Determination of the biaxial strain in the (001) plane at which Zn6Cd2Te2SeS5 (Cmm2) attains a specified volume per atom

At which biaxial strain in the (001) plane does the volume per atom of Zn6Cd2Te2SeS5 (Cmm2) come to 23.851 Å³, to within 0.030 Å³? This is answered here by Stillinger-Weber calculations using LAMMPS. Calculations are available only at the settings -1, 0, +1 and +2 %.

At 0 %, a value of 23.650 Å³ is obtained. Because stretching a crystal usually gives it more volume, a value that is too low indicates on which side the search should continue. Accordingly, +2 % is tried next, and 24.060 Å³ is obtained. A straight line through the last two runs reaches the target at about +1.0 %. The nearest available setting, +1 %, gives 23.855 Å³. The target of 23.851 Å³ is thus reached within the tolerance, and the search ends here.